On the biaxial strain in the (001) plane needed for a given Fermi velocity in AlCoRuSn (P4mm)

The question here is the biaxial strain in the (001) plane at which AlCoRuSn (P4mm) attains a Fermi velocity of 3.904 ×10⁵ m/s, within 0.030 ×10⁵ m/s, and it is answered by calculations with PBEsol in VASP. Runs could be performed at -2, -1, 0, +1 and +2 % and at no other settings.

A first calculation at 0 % gives 3.744 ×10⁵ m/s.

With the result too low and no direction yet known, a second run is made at -2 %, giving 3.395 ×10⁵ m/s.

The last two runs, joined by a straight line, point to about +0.9 %. The closest available setting, +1 %, gives 3.848 ×10⁵ m/s.

The direction was right, the distance not. At +2 %, further along, the value is 3.917 ×10⁵ m/s.

Since this is within the tolerance of the target value, the search was complete after four runs.